**Finding a target mean nearest-neighbour distance among crystals that contain antimony**

The task: among 8 crystals that contain antimony, find one with a mean nearest-neighbour distance of 2.480 Å, within 0.030 Å. Each candidate is calculated in turn with PET-OMAD-S in UPET.

We already have the mean atomic mass for all candidates:

| candidate | mean atomic mass (u) |
|---|---|
| Al2GaInSbAs3 (Cm) | 73.13 |
| Pd2BiSb (P-6m2) | 135.90 |
| InB2Sb3 (Imm2) | 83.62 |
| Rh2SbSe8 (P-1) | 87.21 |
| B5SbAsP3 (R3m) | 34.37 |
| AgSbSeS (R3m) | 85.17 |
| GaInSb2N4 (R3m) | 60.51 |
| B12BiSb2As3P6 (Pm) | 41.37 |

We can use a trend here. Earlier results for crystals that contain antimony show that the mean nearest-neighbour distance is mostly larger where the mean atomic mass is higher. This points to the next candidate. Candidate one is Pd2BiSb. Its calculated mean nearest-neighbour distance is 2.761 Å. Above target, so the search turns to a lower mean atomic mass. Rh2SbSe8 has 87.21 u and gives 2.497 Å. Close enough. This is the crystal with a result near 2.480 Å, and no more candidates are needed.